Finding a crystal with a wanted electron affinity among single layers

There are 13 single layers to choose from, and the one wanted has an electron affinity of 4.2 eV, to within 0.1 eV. Its electron affinity is found by calculations with WC in SIESTA 5.4.2, done for one candidate after another.

The table below lists the band gap of each candidate, taken from earlier calculations.

```
candidate,band gap (eV)
Pt2SnS6,2.0
MnCl2,1.7
AlClO,5.9
PbSeO3,1.1
ZrSe2,0.4
ZrHfSn2Se8,0.6
BiSbTeSe2,0.9
PbSe,1.3
BiSbBr6,2.6
GeSnSe4,0.3
InTe,1.7
CrClO,0.6
Zr2SnS6,0.5
```

Among single layers, the electron affinity has mostly been found to decrease as the band gap becomes larger in earlier results, so this helped decide which candidate to try next. ZrHfSn2Se8 is calculated first, with a result of 5.4 eV. Since the result is above the target, a crystal with a larger band gap is chosen next. This is Pt2SnS6, whose band gap is 2.0 eV, and it gives 4.5 eV. A straight line through the two latest results points to a band gap near 2.5 eV. The remaining candidate closest to this is BiSbBr6 (2.6 eV). The calculation yields 4.0 eV. Taking the results so far together with the rule that guided the search, the crystal we were looking for should have a band gap between 2.0 eV and 2.6 eV. None of the remaining candidates falls in that range, so the search ends here without a match. The closest result was that of BiSbBr6, at 4.0 eV.